Finding the biaxial strain in the (100) plane that gives ZrPtS4 (P2/m) the wanted density

The question is at which biaxial strain in the (100) plane the density of ZrPtS4 (P2/m) reaches 5.79 g/cm³, within 0.01 g/cm³. We answer it with rev-vdW-DF2 calculations in CP2K. We can only run the calculation at a fixed set of settings, namely -3, -2, -1 and 0 %.

At 0 %, the first calculation comes out at 5.66 g/cm³. The value so far is too low. We know that stretching a crystal usually lowers its density, so the next setting should lie on the side that corrects this. That points to −1 %, which gives 5.72 g/cm³. A straight line through the last two results hits the target at roughly −2.2 %. The nearest setting to that is −2 %, which gives 5.79 g/cm³. This is close enough to the target of 5.79 g/cm³, and we can stop.